# Which biaxial strain in the (0001) plane gives Al4GaAs5 (R3m) the minimum direct gap we want?

The task is to find the biaxial strain in the (0001) plane at which Al4GaAs5 (R3m) has a minimum direct gap of 0.677 eV, within 0.030 eV. I use PBE in CP2K 2026.2 for the calculations. Keep in mind that the calculations cover just 0, +1.2, +2.4 and +3.6 %. Values in between were not computed.

The first calculation is at 0 %. It gives 1.108 eV.

My first run already used a setting at one end of the range, and its value came out too high. That leaves only settings on one side, so I try +2.4 % next. It gives 0.682 eV.

Close enough: the search finishes here, after two runs in total.